One at a time, candidates from 12 films with (110) faces are calculated with PBE in GPAW until one shows a work function of 4.19 eV, within 0.06 eV.

Earlier calculations give the mean nearest-neighbour distance of each candidate, as listed below.

\begin{tabular}{lrrr}
\hline
candidate & crystal structure & film & mean nearest-neighbour distance (Å) \\
\hline
LiCdAg2(110) & Heusler & 11.7 Å & 2.815 \\
TiPtGe(110) & half-Heusler & 8.5 Å & 2.530 \\
Ga2Cu5Au3(110) & – & 10 Å, Ga at the surface & 2.699 \\
Li2AlPd(110) & F-43m & 6.5 Å & 2.560 \\
MnFe2Co(110) & P4mm & 6.0 Å & 2.415 \\
TaV4(110) & C2/m & 12.2 Å & 2.477 \\
BaSi2(110) & I4\_1/amd & 5.0 Å & 2.675 \\
TaWMo2(110) & Heusler & 6.8 Å & 2.708 \\
YInAg(110) & I4mm & 4.9 Å & 2.989 \\
NiSiGe(110) & half-Heusler & 5.9 Å & 2.392 \\
CaLi2Si(110) & P4/mmm & 10.0 Å & 2.724 \\
AlCu(110) & P4/mmm & 4.1 Å & 2.594 \\
\hline
\end{tabular}

The choice of candidates rests on earlier results for films with (110) faces: in these, a larger mean nearest-neighbour distance usually comes with a smaller work function.

For MnFe2Co(110), the first candidate, the calculated work function is 4.72 eV.

The value exceeds the target, so the search moves to a larger mean nearest-neighbour distance, taking Li2AlPd(110) (2.560 Å). Its result is 3.62 eV.

A linear estimate from the last two results places the target near a mean nearest-neighbour distance of 2.485 Å. The closest remaining candidate is TaV4(110), at 2.477 Å, which yields 4.22 eV.

With this result the search is complete after three runs, and this crystal is the one sought.